One candidate at a time, r2SCAN+D3(BJ)-ATM calculations in the unnamed plane-wave code give the density of states near the Fermi level of 8 crystals that contain vanadium, until one reaches 0.189 states/eV per atom within 0.010 states/eV per atom. These calculations start from structures relaxed with another method, PBE+D3(BJ). The table below gives the known mean atomic mass for every candidate.

| candidate | structure | mean atomic mass (u) |
|---|---|---|
| LaVTe4 | P2/m | 116.71 |
| TaVS5 | Pmm2 | 56.03 |
| LaVSe4 | P2/m | 84.29 |
| VSnS4 | P2/m | 49.65 |
| LaVS4 | P2/m | 53.02 |
| VPtSe3S | P3m1 | 85.83 |
| NbVSe2S2 | P3m1 | 60.99 |
| HfVS4 | P2/m | 59.61 |

Among crystals that contain vanadium, a higher mean atomic mass mostly goes with a higher density of states near the Fermi level, according to earlier results. This guides the choice of candidates.

For NbVSe2S2, the first candidate, the result is 0.462 states/eV per atom.

Since the value is above the target, a crystal with a lower mean atomic mass is chosen next. This is LaVS4, at 53.02 u, and it gives 0.182 states/eV per atom.

That is within the tolerance, which ends the search with this crystal.